### A crystal with a wanted elastic constant C11 among crystals of two elements

The task is to find, among 10 crystals of two elements, a crystal whose elastic constant C11 is 345 GPa within 10 GPa. Each candidate is computed in turn with PET-OMat-S in UPET.

Earlier calculations give the following values of mean nearest-neighbour distance for the candidates.

```
candidate            mean nearest-neighbour distance (Å)
HgTe (P3_221)                                     2.7368
Ge3N4 (Fd-3m)                                     1.9435
FeB2 (P6/mmm)                                     1.9077
SnO2 (fluorite)                                   2.2296
WSi2 (I4/mmm)                                     2.6098
Si3Ge (P-4m2)                                     2.3854
CaPd2 (cubic Laves)                               2.8939
SnTe (rock salt)                                  3.2024
Zn8Co5 (I-43m)                                    2.5021
Ge7Sn5 (R3)                                       2.5863
```

Since earlier results for crystals of two elements show that a larger mean nearest-neighbour distance mostly comes with a lower elastic constant C11, the mean nearest-neighbour distance serves as a guide.

1. A first calculation on SnTe returns 107 GPa.
2. To bring the value up, the next candidate has a smaller mean nearest-neighbour distance: Ge7Sn5 (2.5863 Å). It returns 91 GPa.
3. Here the rule of thumb fails: Ge7Sn5 lies further from the target, so more than mean nearest-neighbour distance matters. The search proceeds. To bring the value up, the next candidate has a smaller mean nearest-neighbour distance: Ge3N4 (1.9435 Å). It returns 351 GPa.

Here we have found the crystal in question, and no further run is needed.